Ti3NiSi4 (Pm): finding the strain along [001] under uniaxial stress that gives a chosen uniaxial stress

For Ti3NiSi4 (Pm), the uniaxial stress depends on the strain along [001] under uniaxial stress. Runs with MACE-MPA-0 in MACE 0.3.16 are used to find where it equals 1.374 GPa, within 0.100 GPa. The available runs are limited to -1.5, -0.75, +0.75 and +1.5 %.

The first run, at −1.5 %, gives −1.374 GPa.

The current value is too low. Since more stretching needs more tensile stress, the setting should move accordingly. The next run uses +0.75 %. Its value is 0.651 GPa.

The last two runs define a straight line. It meets the target at roughly +1.55 %, so the next run is at +1.5 %. The value is 1.309 GPa.

This meets the target of 1.374 GPa. The setting is +1.5 %, with a value of 1.309 GPa, found after three runs.